This search asks which strain along [100] under uniaxial stress gives Ta5NbV2C8 (P2/m) a volume per atom of 10.781 Å³, within 0.005 Å³. The calculations are done with r2SCAN in VASP. Runs can be done at 0, +0.5, +1 and +1.5 %, but not at any setting in between or beyond.

The first run, at +1 %, gives 10.753 Å³. So far the value is too low. Since stretching a crystal usually gives it more volume, the next setting to try is +1.5 %, which gives 10.784 Å³. That meets the target of 10.781 Å³. The search is complete after two runs.